# Finding the pressure that gives AlMoN2 (P-3m1) the wanted mean nearest-neighbour distance

For AlMoN2 (P-3m1), we search for the pressure that gives a mean nearest-neighbour distance of 2.0484 Å, within 0.0007 Å. Each run uses PBEsol in VASP 6.6.1. We can run the calculations only at 0, 1.5, 3 and 6 GPa.

We start at 3 GPa and get 2.0470 Å.

The current value is too low. Physics tells us that pressure usually brings the atoms closer together. On that basis we pick 1.5 GPa next and get 2.0503 Å.

Our runs at 1.5 GPa and 3 GPa enclose 2.0484 Å, but both miss it by more than the tolerance, and no setting lies between them. We therefore report 3 GPa as the closest, with 2.0470 Å. A linear estimate places 2.0484 Å at about 2.4 GPa.